### Density among crystals that contain niobium

To find which of 10 crystals that contain niobium came to a density of 8.01 g/cm³, within 0.20 g/cm³, candidates were calculated singly in VASP with LDA. The mean atomic mass was already known for each candidate and is listed below.

```
candidate	mean atomic mass (u)
ScNbPb2O6 (Pmm2)	64.83
TaNbMoC3 (I4mm)	67.64
NbN (P6_3/mmc)	53.46
Nb6AuIr (P-4m2)	118.33
NbWSi2Ge2 (Amm2)	79.70
Ti4Nb2CN (P-3m1)	50.41
NbTe2 (CdI2 type)	116.04
Nb2CN (Pmm2)	52.96
KLiTaNbO6 (R3)	41.59
HfTaNb2N4 (Pmm2)	75.16
```

In earlier results for crystals that contain niobium, those with a higher mean atomic mass tended to have a higher density. Candidates were chosen with this in mind.

1. The calculation for HfTaNb2N4, the starting candidate, gave 11.91 g/cm³.
2. A candidate with a lower mean atomic mass was needed because the result was too high. Ti4Nb2CN, with 50.41 u, gave 6.23 g/cm³.
3. From the last two results, a straight line gave a mean atomic mass of about 58.17 u for the target. NbN, at 53.46 u, was the nearest remaining crystal and gave 8.33 g/cm³.
4. Too high. The search moved to a lower mean atomic mass and chose Nb2CN, at 52.96 u, which gave 8.01 g/cm³.

The search ended here, since this was the crystal that had been sought.